I looked for the biaxial strain in its plane at which WSeS (single layer) has a mean nearest-neighbour distance of 2.449 Å, allowing 0.002 Å either way, using PBE in CP2K 2026.2. Only the settings -2.4, -1.2, 0, +1.2 and +2.4 % can be run, and no values in between.

The starting point was 0 %, where the result was 2.464 Å.

With the result too high, I relied on the fact that stretching a crystal usually moves its atoms apart. That points towards −1.2 %, which gave 2.456 Å.

A linear estimate from the last two runs places the target at about −2.3 %. I ran the nearest available setting, −2.4 %, and obtained 2.448 Å.

As this is within the tolerance, no further runs were needed. The search took three runs in total.